The task is to find the biaxial strain in the (100) plane that brings the strain normal to the plane of Ti2Ta2Si3Ge (Pmm2) to -0.63 %, within 0.10 %. Calculations with PBE in the unnamed plane-wave code answer it. At present the workflow accepts just the settings -1.6, -0.8, +0.8 and +1.6 %.

We begin with a run at -1.6 %, which gives 1.15 %.

The result so far is too high. Since a crystal that is stretched in a plane usually gets thinner across it, the search moves to +0.8 %, which gives -0.63 %.

That meets the tolerance, and the search for -0.63 % ends here.